Goal: find the biaxial strain in the (001) plane that gives RuSb2 (Pnnm) a strain normal to the plane of 1.274 %, to within 0.100 %. Method: r2SCAN in VASP 6.6.1. Runs are possible only at -2, -1, +1 and +2 %.

First run: +1 %. Result: −0.510 %. The value so far is too low. Since a crystal that is stretched in a plane usually gets thinner across it, the next setting is −1 %. It gives 0.576 %. From the last two runs, a linear estimate gives about −2.3 %. The closest setting we can use is −2 %. This gives 1.232 %. That is close enough to 1.274 %. We stop here.

The table sums up the runs. The rows follow the order of calculation.

```
strain (%)  normal strain (%)
1                      −0.510
−1                      0.576
−2                      1.232
```